# Tuning the density of MnMoN2 (P-6m2) by biaxial strain in the (11-20) plane

The aim is to find the biaxial strain in the (11-20) plane at which MnMoN2 (P-6m2) has a density of 7.990 g/cm³ to within 0.020 g/cm³. Each run is a PBEsol calculation in the unnamed code. Runs are restricted to -1, 0, +1 and +2 %, with no intermediate settings possible.

Starting from 0 % gives 8.234 g/cm³.

The current value is too high. It is known that stretching a crystal usually lowers its density. Accordingly, +1 % comes next and yields 8.117 g/cm³.

A linear estimate from the last two points gives about +2.1 %. The closest setting available, +2 %, gives 7.999 g/cm³.

With the result this close to 7.990 g/cm³, within the tolerance, no further runs are needed. The search took three runs.